We want the strain along [11-20] under uniaxial stress at which AlGa2N3 (P3m1) has a mean nearest-neighbour distance of 1.9041 Å. A deviation of up to 0.0005 Å is acceptable. The calculations use LDA in the unnamed code. Runs are available only at -2.4, -1.2, 0, +1.2 and +2.4 %.

The first run, at 0 %, gives 1.9024 Å. So far the value is too low. We know that stretching a crystal usually moves its atoms apart. The search therefore moves to +2.4 %. The result is 1.9052 Å. Draw a straight line through the last two results. It meets the target near +1.5 %. We run the nearest setting, +1.2 %, and get 1.9039 Å. That result is close enough to the target of 1.9041 Å. The search stops here.